Our aim was to find a candidate among 10 crystals that contain bismuth with a maximum zone-centre phonon frequency without LO shift within 7 cm⁻¹ of 783 cm⁻¹. The calculations were done one crystal at a time in CP2K 2026.2 with optB88-vdW. Earlier calculations give us the bulk modulus of each candidate, listed in the following table.

| candidate | bulk modulus (GPa) |
|---|---|
| CuBiTeCl2 (Cmcm) | 30.96 |
| BiSbTe2Se (R3m) | 30.43 |
| CsBiS2 (R-3m) | 40.45 |
| BiSbTeSe2 (R3m) | 34.24 |
| AlInBiAs (P3m1) | 42.40 |
| KZnBi (P4/nmm) | 21.79 |
| SnBiSbTe4 (R3m) | 31.25 |
| HgSiBiN (P3m1) | 50.37 |
| BiSbBr6 (R3) | 12.73 |
| AlGaBi2 (P3m1) | 36.51 |

Previous results for crystals that contain bismuth suggest that the bulk modulus and the maximum zone-centre phonon frequency without LO shift tend to rise together: a higher bulk modulus mostly means a higher maximum zone-centre phonon frequency without LO shift. We let this guide our choice.

We started with AlGaBi2, which gives 272 cm⁻¹. That falls short of the target. Moving to a higher bulk modulus, we tried HgSiBiN at 50.37 GPa, which gives 779 cm⁻¹. So this is the crystal we were looking for.